Calculations with MACE-MPA-0 in MACE 0.3.16 determine at which biaxial strain in the (0001) plane the density of NbWCN (P3m1) reaches 11.607 g/cm³ within 0.020 g/cm³. Runs exist for 0, +0.75, +1.5 and +2.25 % and for no other setting.

We start at +2.25 %, which gives 11.496 g/cm³. The value so far is too low. Since stretching a crystal usually lowers its density, the next setting is +1.5 %, which gives 11.608 g/cm³. The result matches the target of 11.607 g/cm³ within tolerance, and no further runs are needed. An interpolation between the runs puts exactly 11.607 g/cm³ at about +1.507 %.